Which of 12 crystals of three elements has a minimum direct gap of 6.5 eV, within 0.2 eV? I calculate the minimum direct gap candidate by candidate with PBE0 in VASP 6.6.1. Before these calculations, I had relaxed the crystal structures with PBE. For every candidate I already have the mean atomic mass:

```
candidate         mean atomic mass (u)
YSc2N3 (I4/mmm)                     37
Zn2TeS (P-4m2)                      73
NbAg3S4 (P-43m)                     68
Al2Ga3N5 (I-4m2)                    33
Hg2TeS (P-4m2)                     140
SrSnO3 (Pnma)                       51
Zn6TeS5 (P3m1)                      57
LaY3O6 (Pm)                         50
ZnCdO2 (P3m1)                       52
Zn6Se5S (Cm)                        68
Si3SnO8 (P-4)                       28
Al2Ga3P5 (I-4m2)                    42
```

Earlier results for crystals of three elements show that those with a higher mean atomic mass mostly have a smaller minimum direct gap. I use this to guide the choice of the next candidate.

For the first candidate, YSc2N3, the result is 2.0 eV. Since the result falls short of the target, I choose Si3SnO8, with a lower mean atomic mass of 28 u. It yields 6.4 eV. The result is close enough to 6.5 eV, so this crystal is my answer.